Using WC in SIESTA, we look for the pressure at which SiGe (zinc blende) has a volume per atom of 20.71 Å³, give or take 0.07 Å³. We can only run the calculation at 0, 1.5, 3, 4.5 and 6 GPa.

The starting point is 6 GPa, with a result of 20.37 Å³. So far the result is too low. We know that pressure lowers the volume per atom, and that points the search toward 3 GPa. The run with 3 GPa gave 21.01 Å³.

Following a straight line through the last two runs, the target falls at about 4.4 GPa. So the next run is at 4.5 GPa, the nearest available setting, giving 20.67 Å³. That falls within the tolerance, which finishes the search after three runs.